Aim: to find which of 13 crystals that contain antimony has a mean nearest-neighbour distance of 2.2653 Å, within 0.0400 Å. The mean nearest-neighbour distance is calculated with MACE-MPA-0 in MACE, one candidate at a time. Below is the known mean atomic mass of every candidate.

```
candidate            mean atomic mass (u)
LaAuBiSb (Pmm2)                     166.7
Zr4Al2SbP (Pm)                       71.4
GaSbAsN (Pmm2)                       70.1
Rb3Sb (Fm-3m)                        94.5
In3SbAsP (Pm)                        95.4
Bi2Sb2Te5Se (Cm)                    137.8
Pt6PbSb (P4/mmm)                    187.4
B4Sb2PN (R3m)                        41.5
In3Sb2P (Imm2)                      103.2
InGeSbSe4 (I-4m2)                    89.3
Ga2B2Sb3P (R3m)                      69.7
AlGaIn2Sb4 (P-4m2)                  101.7
Ba2CuSb2O6 (I4/mmm)                  61.6
```

Among crystals that contain antimony, earlier calculations indicate that a higher mean atomic mass usually goes with a larger mean nearest-neighbour distance, and the search is guided accordingly.

In3SbAsP is calculated first, giving a mean nearest-neighbour distance of 2.6604 Å. Too high. Moving to a lower mean atomic mass, the search takes Ba2CuSb2O6, whose mean atomic mass is 61.6 u, and obtains 2.1982 Å. Joining the two latest results by a straight line places the target near a mean atomic mass of 66.5 u. Ga2B2Sb3P, with 69.7 u, is the nearest remaining candidate and yields 2.2792 Å. This crystal meets the target of 2.2653 Å, which concludes the search after three runs.